Which of 9 crystals that contain aluminium has a formation energy of −1.15 eV/atom, within 0.06 eV/atom? The formation energy is computed one candidate at a time with MACE-MPA-0 in MACE 0.3.16.

The mean nearest-neighbour distance of every candidate is already known from previous calculations:

```
candidate,structure,mean nearest-neighbour distance (Å)
Al2Cu2Ag2Au3,P3m1,2.656
AlCo2W,Heusler,2.534
AlInCu2O4,C2/m,1.915
NbAl5Rh4,P4/mmm,2.612
AlAgTe2,R3m,2.661
AlCl3,R-3c,2.365
Al3Cu,P4/mmm,2.671
Al3In3Ni4,P2/m,2.471
Y3AlO6,R3,2.054
```

Earlier results for crystals that contain aluminium show that a larger mean nearest-neighbour distance mostly goes with a higher formation energy, which guides the choice here. AlAgTe2 goes first and gives a formation energy of −0.27 eV/atom. Above the target. A smaller mean nearest-neighbour distance is tried with AlCl3 (2.365 Å), which gives −1.46 eV/atom. Joining the last two results by a straight line, the target falls at a mean nearest-neighbour distance of about 2.442 Å. Next is Al3In3Ni4, at 2.471 Å: −0.35 eV/atom. Result: nothing found. To reach −1.15 eV/atom, the crystal would need a mean nearest-neighbour distance in the range 2.365 Å to 2.471 Å, judging by the runs so far and the search rule. None of the candidates not yet tried lies there. The closest was AlCl3, with −1.46 eV/atom.